Finding a crystal with a chosen defect formation energy among tin vacancies

Among 9 tin vacancies, one with a defect formation energy of 11.1 eV (tolerance 0.3 eV) is sought. Each candidate is calculated separately, MACE-MPA-0+D3(BJ) in MACE 0.3.16. The table lists the maximum shift of a host atom of each candidate, taken from earlier calculations.

\begin{tabular}{lrrr}
\hline
candidate & crystal structure & defect & max. shift of a host atom (Å) \\
\hline
ZrSnSeS3 & P3m1 & Sn vacancy, cell of 23 atoms & 1.14 \\
SnSe2 & – & Sn vacancy, sheet, cell of 35 atoms & 1.23 \\
Si5SnC6 & P3m1 & Sn vacancy, cell of 47 atoms & 0.24 \\
Ba2TiSnO6 & Amm2 & Sn vacancy, cell of 39 atoms & 0.19 \\
SnS2 & P6\_3mc & Sn vacancy, cell of 23 atoms & 1.09 \\
SnO2 & I4/m & Sn vacancy, cell of 35 atoms & 0.41 \\
RbKSn2O3 & R-3m & Sn vacancy, cell of 27 atoms & 0.63 \\
Ba2ZrSnO6 & Fm-3m & Sn vacancy, cell of 39 atoms & 0.09 \\
HfSnSe4 & P-3m1 & Sn vacancy, cell of 23 atoms & 0.94 \\
\hline
\end{tabular}

The choice of candidates follows a trend seen earlier for tin vacancies. Those with a larger maximum shift of a host atom mostly have a lower defect formation energy.

Starting with the Sn vacancy in SnSe2: 2.5 eV. To bring the value up, the Sn vacancy in Ba2ZrSnO6 is chosen for its smaller maximum shift of a host atom (0.09 Å). Result: 10.9 eV. The result is close enough to 11.1 eV, and the search ends with this crystal.